Looking for the biaxial strain in the (0001) plane that gives VCrO3 (R32) a density of 5.026 g/cm³ (within 0.010 g/cm³). Using PBE in VASP 6.6.1. We can compute at -2, -1, 0, +1 and +2 % and at no other settings.

At 0 % the value is 5.080 g/cm³. +1 % is next, because stretching a crystal usually lowers its density and the value so far is too high. It gives 5.032 g/cm³. This is within the tolerance of the target. The search ends.